This section determines the biaxial strain in the (001) plane for which the density of Pt2SiGe (Pmc2_1) is 12.71 g/cm³ within 0.04 g/cm³. All runs use r2SCAN in VASP. Runs are available at -3, -1.5, 0, +1.5 and +3 % and at no intermediate or further settings.

A first run at 0 % results in 12.90 g/cm³.

The result so far is too high. Since stretching a crystal usually lowers its density, the next run used +3 %, which gave 12.51 g/cm³.

A straight line through the last two runs reaches the target at about +1.5 %. The nearest available setting is +1.5 %, which gives 12.72 g/cm³.

This is within the tolerance, so the search ends after three runs.